Search for a Debye temperature target among crystals of space group P3m1

Among 16 crystals of space group P3m1, a crystal is sought whose Debye temperature is 175.27 K ± 20.00 K. Candidates are calculated one by one with MACE-MPA-0 in MACE.

Values of mean nearest-neighbour distance for the candidates, from earlier calculations:

| candidate | mean nearest-neighbour distance (Å) |
|---|---|
| MgHg3S4 | 2.55 |
| YNbN2 | 2.29 |
| Ge2SnC3 | 1.90 |
| ZrTaNb4N6 | 2.23 |
| AlIn3Sb3N | 2.55 |
| Al3SbAsP | 2.46 |
| SiGe3Sn2 | 2.53 |
| CoCuRu | 2.53 |
| Ta2NbVC2N2 | 2.19 |
| MgCu3O4 | 1.96 |
| MgZn7S8 | 2.36 |
| BeCd5Se3S3 | 2.50 |
| Al2Ga4SbAs5 | 2.50 |
| ScAlGaN3 | 2.12 |
| TiVC | 2.06 |
| ZnCdHgSe3 | 2.59 |

Rule from earlier results, limited to crystals of space group P3m1: a larger mean nearest-neighbour distance mostly goes with a lower Debye temperature. This rule guides the choice.

Run 1: SiGe3Sn2, 237.65 K. The value is above the target, which calls for a larger mean nearest-neighbour distance. ZnCdHgSe3, at 2.59 Å, gives 171.29 K. The tolerance is met, and this crystal is the one looked for. The search took two runs.